We sought the biaxial strain in the (0001) plane at which the volume per atom of NbAu2 (P6/mmm) reaches 17.5 Å³, within 0.1 Å³. The volume per atom was calculated with PET-OMAD-S in UPET 0.3.1. Only 0, +1, +2 and +3 % are available as settings for the runs.

Starting at 0 %, we obtain 16.8 Å³.

It is known that stretching a crystal usually gives it more volume. The result so far was too low, so the next setting was +2 %. This gave 17.3 Å³.

The linear estimate is +2.8 %. The nearest setting we can use is +3 %. It gives 17.6 Å³.

The search ends at +3 %, which gives 17.6 Å³. This took three runs.